# Which of the tantalum vacancies has the defect formation energy we need

Goal: find, among 11 tantalum vacancies, a crystal whose defect formation energy is 6.111 eV give or take 0.300 eV. Method: PBEsol, code: GPAW, one crystal per run. The table below lists the outward shift of the neighbours of each candidate, taken from earlier calculations.

| candidate | crystal structure | defect | mean outward shift of neighbours (Å) |
|---|---|---|---|
| Ta3NbSi4C8 | I-4m2 | Ta vacancy (site 2 of 2), cell of 31 atoms | 0.10 |
| TaNbC | P3m1 | Ta vacancy, cell of 26 atoms | 0.08 |
| ScTaC2 | R-3m | Ta vacancy, cell of 27 atoms | 0.10 |
| ZrTa2C3 | P2/m | Ta vacancy (site 3 of 3), cell of 23 atoms | 0.04 |
| HfTaC2 | R-3m | Ta vacancy, cell of 27 atoms | 0.09 |
| TaNbO5 | Pmc2_1 | Ta vacancy, cell of 27 atoms | 0.10 |
| TiTa2WSi4 | Pmm2 | Ta vacancy (next to 6 Si, 2 Ta and 4 W), cell of 31 atoms | -0.10 |
| Ta2NbSi6 | C222 | Ta vacancy, cell of 35 atoms | -0.09 |
| Ti2Ta3C5 | C2/m | Ta vacancy (site 1 of 2), cell of 29 atoms | 0.05 |
| TaNb3C4 | P-6m2 | Ta vacancy, cell of 31 atoms | 0.05 |
| ZrTa3C4 | Pm-3m | Ta vacancy, cell of 31 atoms | 0.07 |

Among tantalum vacancies, a larger outward shift of the neighbours mostly goes with a higher defect formation energy, according to earlier results. This tells us where to look first.

1. The first candidate is the Ta vacancy in Ta2NbSi6. Its defect formation energy comes out as 3.658 eV.
2. The result is below the target. We move to a larger outward shift of the neighbours and pick the Ta vacancy in ZrTa2C3 (0.04 Å), which gives 6.262 eV.

That meets the target of 6.111 eV within the tolerance, and the search stops here.